Goal: among 15 crystals that contain bromine, one with a volume per atom of 28.797 Å³, within 0.600 Å³. The volume per atom is calculated per candidate with PET-MAD-S 1.6 in UPET 0.3.1.

The mean atomic mass of every candidate is already known and is listed below.

| candidate | structure | mean atomic mass (u) |
|---|---|---|
| LiBr | wurtzite | 43 |
| Ag2BrF | P4/mmm | 79 |
| CsScBrCl2 | P4/mmm | 66 |
| Cs2CuBiBr6 | P4/mmm | 102 |
| SrCdAsBr | Pmm2 | 89 |
| CsRbBr2 | R-3m | 95 |
| LiTlIBr | R3m | 105 |
| Cs2PtBr3F3 | Fmm2 | 84 |
| Li3WBr6 | Fm-3m | 68 |
| Cs2AuSbBr6 | P4/mmm | 106 |
| Cs2SnPbBr2Cl4 | I4/mmm | 89 |
| Cd3Br4F2 | I4/mmm | 77 |
| Li2BrCl | P3m1 | 32 |
| K3Na2Br5 | I4/mmm | 56 |
| Sc2PBr2Cl | Pmmm | 53 |

The search is guided by earlier results for crystals that contain bromine: where the mean atomic mass is higher, the volume per atom is mostly larger too.

The first candidate is Cs2AuSbBr6. Its volume per atom comes out as 36.262 Å³. The value is too high. Ag2BrF, with a lower mean atomic mass of 79 u, comes next and gives 19.849 Å³. A straight line through the last two results puts the target at a mean atomic mass of about 94 u. Of those left, CsRbBr2 comes nearest (95 u), and it gives 45.154 Å³. Drawing a straight line through the last two results gives a mean atomic mass of about 85 u for the target. Next, then, is Cs2PtBr3F3 (84 u), with 28.828 Å³. This crystal meets the target of 28.797 Å³, and the search stops here.